Which of 10 crystals of three elements has a minimum direct gap of 1.16 eV, within 0.10 eV? We calculate the minimum direct gap with PBE+rVV10L in VASP, one candidate at a time. These calculations start from structures relaxed with PBEsol.

The mean atomic mass is already known for each candidate. The table lists it.

```
candidate	structure	mean atomic mass (u)
LiInO2	I4_1/amd	38.4
KAuO2	Cmcm	67.0
CsAgO	I4/mmm	85.6
Pb2SeS	R-3m	131.4
Hf3Ge3N8	Pm	61.8
ZrHf2O6	P-3m1	60.5
Zr3HfSe8	C2/c	90.3
ZrSnSe4	I-4	87.6
ZrSiC2	R3m	35.8
Mg2As2O7	C2/m	28.2
```

In crystals of three elements, mean atomic mass and minimum direct gap mostly move in opposite directions: a higher mean atomic mass goes with a smaller minimum direct gap. Earlier results show this, and we use it here.

1. The search begins with KAuO2, which gives 1.98 eV.
2. The result is above the target. Next: a crystal with a higher mean atomic mass, namely Zr3HfSe8 (90.3 u). Result: 0.57 eV.
3. A straight line through the last two results reaches the target at a mean atomic mass near 80.6 u. The closest candidate still left is CsAgO (85.6 u), which gives 1.44 eV.
4. Since the result is too high, we choose a crystal with a higher mean atomic mass. This is ZrSnSe4, at 87.6 u. Its result is 1.10 eV.

This crystal meets the target of 1.16 eV. The search ends after four runs.